At what biaxial strain in the (110) plane does GdVO4 (I4_1/amd) have a band gap of 3.33 eV, to within 0.01 eV? I find out with calculations in VASP, using LAK. The structures used here had been relaxed beforehand with PBE, not with the method of the calculations themselves. I can only run calculations at the following settings: -2, -1, 0, +1 and +2 %.

Beginning with 0 %, I get 3.30 eV. This lies too low, but from one point I cannot tell which way the setting should move. A second run at -2 % gives 3.37 eV.

On a straight line through the last two runs the target lies at about -0.9 %, so I go to -1 %, the nearest setting on offer. It gives 3.33 eV. This result lies close enough to 3.33 eV, and the search ends after three runs.